Our aim was to identify, among 13 crystals that contain zirconium, a crystal with a formation energy of -3.51 eV/atom to within 0.10 eV/atom. Each candidate's formation energy was calculated in turn with PBEsol in VASP.

Previous calculations provide the mean nearest-neighbour distance for all candidates, which are summarised in the table that follows.

```
candidate	structure	mean nearest-neighbour distance (Å)
ZrZn2Cu3	P-3m1	2.5172
ZrGeO4	P2_1/m	1.8418
Zr2Pb3S7	I4/mmm	2.5995
Zr2TaGeO8	P-4m2	2.0067
ZrSi2GeO8	P-1	1.8148
Zr3HfO8	I-42m	2.0683
ZrHfIn6	I4mm	3.0282
Zr2HfTaNb4W4	Pmm2	2.8204
ZrWN2O2	Pc	1.9820
ZrAl2	P6_3/mmc	2.7545
CaZrO3	I4/mcm	2.1497
Zr3HfSi4Ge4	C222	2.6748
ZrTi3O8	Cm	1.9297
```

For crystals that contain zirconium, previous results indicate that the formation energy tends to be higher where the mean nearest-neighbour distance is larger, and the choice of the next candidate followed this trend.

The first candidate was CaZrO3, whose formation energy came out as -3.35 eV/atom. Since the value lay above the target, the next candidate was Zr3HfO8, which has a smaller mean nearest-neighbour distance of 2.0683 Å, and its calculation returned -3.57 eV/atom. That matches the target of -3.51 eV/atom, and the search was complete.